Shear modulus among crystals of space group P4/mmm that contain nitrogen

We look for a shear modulus of 66 GPa, within 5 GPa, among 10 crystals of space group P4/mmm that contain nitrogen. Each candidate gets its own PET-OMat-S calculation in UPET 0.3.1.

The formation energy of every candidate has been calculated before. These values appear in the table.

```
candidate,formation energy (eV/atom)
HfSiN2,-0.608
Na2AgN,0.176
HfRuN2,-0.667
Na2PbPN,0.283
Mo2SiN,0.444
ScAl2InN4,-0.828
Zr2CN,-1.417
ScAl2GaN4,-1.035
Zr2AsN,-0.913
CeHfN2,-1.553
```

The choice is guided by earlier results. For crystals of space group P4/mmm that contain nitrogen, a higher formation energy mostly means a lower shear modulus.

We start with Zr2AsN, which gives 86 GPa. Above target. We move to a higher formation energy and calculate HfRuN2, at −0.667 eV/atom. This gives 123 GPa. The result for HfRuN2 moved away from the target, against the rule of thumb. So the formation energy is not all that counts. The search continues. Since the result is too high, the next choice is Na2AgN, with a higher formation energy of 0.176 eV/atom. The calculation gives 15 GPa. This is too low. The next candidate should have a lower formation energy. HfSiN2, at −0.608 eV/atom, gives 65 GPa. This crystal is the one we were looking for. The search ends after four runs.